Among 9 crystals that contain phosphorus, we look for a formation energy of -0.19 eV/atom, within 0.01 eV/atom, and run PBEsol+D3(BJ)-ATM in the unnamed plane-wave code on one candidate at a time. Each candidate comes with a known mean atomic mass, listed below.

| candidate | structure | mean atomic mass (u) |
|---|---|---|
| Al4GaAs4P | R3m | 50.8 |
| Al3AsP2 | P3m1 | 36.3 |
| Ga2In2SbP3 | Cmm2 | 73.0 |
| Ga3AsP2 | P3m1 | 57.7 |
| Ga3InSbP3 | R3m | 67.3 |
| Ga4SbP3 | P-43m | 61.7 |
| In3AsP2 | P3m1 | 80.2 |
| GaIn3SbP3 | R3m | 78.6 |
| In4SbP3 | P-43m | 84.2 |

The search draws on earlier results for crystals that contain phosphorus, in which the formation energy is mostly higher where the mean atomic mass is higher.

Ga2In2SbP3 comes first and gives -0.14 eV/atom. Since the value lies above the target, we choose a lower mean atomic mass and calculate Ga3InSbP3 (67.3 u), which gives -0.19 eV/atom. This crystal meets -0.19 eV/atom, and the search concludes.